## How to screen crystals that contain scandium for a target longitudinal speed of sound

This search goes through 12 crystals that contain scandium to find one with a longitudinal speed of sound of 8.028 km/s, within 0.200 km/s. The longitudinal speed of sound is calculated with PBEsol in VASP 6.6.1, one candidate at a time.

From earlier calculations we already know the volume per atom of each candidate. The table lists them.

```json
[
  {"candidate": "ScAg2SbS4", "structure": "P2/m", "volume per atom (Å³)": 19.4},
  {"candidate": "Sc3GaH12", "structure": "R-3m", "volume per atom (Å³)": 15.8},
  {"candidate": "Sc4Al3Ru", "structure": "Im-3m", "volume per atom (Å³)": 18.0},
  {"candidate": "Sc3Au2Rh", "structure": "P-3m1", "volume per atom (Å³)": 18.1},
  {"candidate": "Sc2InN3", "structure": "Immm", "volume per atom (Å³)": 11.7},
  {"candidate": "ScInN2", "structure": "I-42d", "volume per atom (Å³)": 14.8},
  {"candidate": "ScNbSiGeO8", "structure": "I-4m2", "volume per atom (Å³)": 10.8},
  {"candidate": "ScPdAs", "structure": "half-Heusler", "volume per atom (Å³)": 18.5},
  {"candidate": "ScPdSi", "structure": "P-62m", "volume per atom (Å³)": 16.0},
  {"candidate": "LaScAl2O6", "structure": "P4/mmm", "volume per atom (Å³)": 10.1},
  {"candidate": "Sc4InN5", "structure": "Immm", "volume per atom (Å³)": 11.5},
  {"candidate": "ScAlCu2O4", "structure": "P-3m1", "volume per atom (Å³)": 11.3}
]
```

Here a trend helps: among crystals that contain scandium, a larger volume per atom mostly goes with a lower longitudinal speed of sound, according to earlier results. This guides which candidate to try next. The first candidate is LaScAl2O6, and its longitudinal speed of sound comes out as 8.331 km/s. Because the result is too high, we choose ScNbSiGeO8, whose volume per atom of 10.8 Å³ is larger. Its result is 8.494 km/s. This time the rule of thumb did not hold: ScNbSiGeO8 took us further from the target. Clearly the volume per atom is not the only factor, so we go on. Because the result is too high, we choose Sc2InN3, whose volume per atom of 11.7 Å³ is larger. Its result is 7.950 km/s. That value is close enough to the target of 8.028 km/s, and this crystal is the one the search was after. It took three runs.